# Biaxial strain in the (100) plane needed for a given density in ZrTaNb4N6 (C2/m)

We look for the biaxial strain in the (100) plane that brings the density of ZrTaNb4N6 (C2/m) to 9.209 g/cm³, within 0.010 g/cm³, using PBEsol calculations in VASP. Runs are possible only at the following settings: -1, 0, +1 and +2 %.

A first run at 0 % yields 9.396 g/cm³. +1 % is chosen next, because the value is too high and stretching a crystal usually lowers its density. It gives 9.304 g/cm³. A straight line through the last two runs reaches the target at about +2.0 %. The nearest available setting is +2 %, which gives 9.214 g/cm³. This lies within the tolerance of the target, so no further run is needed. Total: three runs.

Summary of all runs, in chronological order:

| strain (%) | density (g/cm³) |
|---|---|
| 0 | 9.396 |
| 1 | 9.304 |
| 2 | 9.214 |